A target band gap among crystals that contain selenium

This search goes through 9 crystals that contain selenium one at a time, calculating the band gap with G0W0@PBEsol in VASP, until one reaches 2.82 eV within 0.10 eV. Relaxation of the structures had been done with PBE ahead of these runs. The mean atomic mass is already known for each candidate:

| candidate | mean atomic mass (u) |
|---|---|
| Pb4Se3S (Pm-3m) | 137 |
| Li8Se3S (Pm-3m) | 27 |
| Na3SbSe4 (I-43m) | 63 |
| Na2Li2SeS3 (P3m1) | 29 |
| BeSe (zinc blende) | 44 |
| ZnCdSeS (Pmm2) | 72 |
| Na3TaSe4 (I-43m) | 71 |
| Na3NbSe4 (I-43m) | 60 |
| Mg2SeS (P-4m2) | 40 |

Going by earlier results for crystals that contain selenium, candidates with a higher mean atomic mass should mostly have a smaller band gap, so the choice is made on that basis.

First up is Mg2SeS: its band gap comes out at 4.19 eV.

That is too high, so next is a crystal with a higher mean atomic mass: Na3TaSe4, at 71 u. It gives 2.84 eV.

So this is the one, and the search is complete after two runs.